At what pressure does AlAgTe2 (Amm2) reach a lattice parameter b of 3.871 Å, within 0.003 Å? I addressed this with a series of PBE+D3(BJ) calculations in the unnamed code. Calculations can be carried out only at the following settings: 0, 0.5, 1 and 2 GPa.

I began at 0 GPa and obtained 3.896 Å. Given that pressure usually shortens the lattice parameters, and that the value so far was too high, the appropriate next setting was 1 GPa. At this setting I found 3.870 Å. The result agrees with the target within the tolerance, and the search was complete after two runs.